Search among crystals that contain gallium for a wanted volume per atom

Of 13 crystals that contain gallium, which reaches a volume per atom of 24.050 Å³ (tolerance 0.600 Å³)? Each candidate is calculated in turn with PBEsol in VASP 6.6.1. The table gives the known mean atomic mass of each candidate.

```
candidate      structure  mean atomic mass (u)
GaIn2BN4              Pm                  45.8
Ga3Fe3N4Cl4         Imm2                  41.0
Al2GaInSbAs3          Pm                  73.1
AlGaAsP       I2_12_12_1                  50.7
Ga2In4Sb3As3          Cm                  99.1
Ga4SbAs2P             Pm                  72.7
Ga3InSbN3             Cm                  61.0
Ga4In3N7             R3m                  51.5
Ga2SbP               R3m                  73.0
Al3Ga2Sb5          I-4m2                  82.9
Ga2In3P5             R3m                  63.9
Al3GaInAs2P3          Pm                  50.8
GaBSbAs             Pmm2                  69.3
```

For crystals that contain gallium, mean atomic mass and volume per atom have mostly risen together in earlier results: a higher mean atomic mass, a larger volume per atom. Candidates are picked accordingly. Starting with Ga4SbAs2P, the volume per atom comes out as 23.433 Å³. A higher mean atomic mass should raise the result. Candidate Al2GaInSbAs3 (73.1 u) gives 25.627 Å³. The result is too high. The next candidate is Ga2SbP, with a lower mean atomic mass of 73.0 u. It gives 24.183 Å³. This crystal is the one sought. Search complete.